Search for a target band gap among crystals that contain palladium

This section looks for a band gap of 0.91 eV, to within 0.10 eV, among 10 crystals that contain palladium. The band gap of each candidate is computed separately with GLLB-SC in GPAW. Before these calculations, all structures had been relaxed with PBE.

The known mean atomic mass of the candidates is as follows.

```
candidate,structure,mean atomic mass (u)
CaPdCl6,R-3,44.90
Ti2PdPtSiGe,Pmm2,82.99
K2PdC2,P-3m1,41.73
Li2PdO2,Immm,30.46
Hf2PdPtSiGe,Pmm2,126.53
CaPdBr6,R-3,78.24
Rb2Pd3Te4,Fddd,111.18
Cs2PdI2F4,C2/m,78.00
K2PdCl6,Fm-3m,44.15
CaPdF6,R-3,32.56
```

Among crystals that contain palladium, a higher mean atomic mass has mostly gone with a smaller band gap in earlier results, and the search uses this as a guide.

The first candidate is K2PdC2, with a band gap of 3.33 eV. Above the target, the search moves to a higher mean atomic mass and takes Hf2PdPtSiGe (126.53 u). This gives 0.78 eV. A straight line through the last two results puts the target at a mean atomic mass of about 122.21 u. Of the remaining candidates, Rb2Pd3Te4 comes nearest (111.18 u) and gives 0.94 eV. This crystal meets the target of 0.91 eV within the tolerance, and the search stops.